Which of the crystals that contain bismuth has the wanted shear modulus?

The aim here is to find, among 12 crystals that contain bismuth, one with a shear modulus of 51.4 GPa to within 2.0 GPa. Each candidate is calculated in turn using SevenNet-0 in SevenNet 0.13.0. For reference, the following table lists the formation energy of each candidate, taken from earlier calculations.

| candidate | formation energy (eV/atom) |
|---|---|
| GaBi3O6 (R3) | -1.34 |
| ScAlInBiO6 (R3) | -2.22 |
| LiBiO3 (R-3c) | -1.22 |
| Mn2BiSb (P-6m2) | 0.10 |
| SrCaCr2Bi4 (P4mm) | -0.21 |
| Na6BiSbO8 (P2) | -1.55 |
| AlBi3O6 (R3) | -1.60 |
| Ba2ScBiO6 (P4/mmm) | -2.42 |
| In4Bi3As (P-43m) | -0.02 |
| GdPtBi (P4_2/mmc) | -0.83 |
| La2AlBiO6 (R-3) | -2.73 |
| SrYbMg4Bi4 (C2/m) | -0.55 |

Among crystals that contain bismuth, earlier results indicate that the formation energy and the shear modulus tend to move in opposite directions. This is used to guide the choice. The search opens with Ba2ScBiO6, and its shear modulus is 67.8 GPa. The last result is too high, which points to a crystal with a higher formation energy. For AlBi3O6, with -1.60 eV/atom, we get 15.9 GPa. A linear estimate from the last two results points to a formation energy near -2.16 eV/atom. The nearest remaining candidate is ScAlInBiO6, at -2.22 eV/atom, which yields 52.1 GPa. This is the crystal we were looking for, so the search stops here.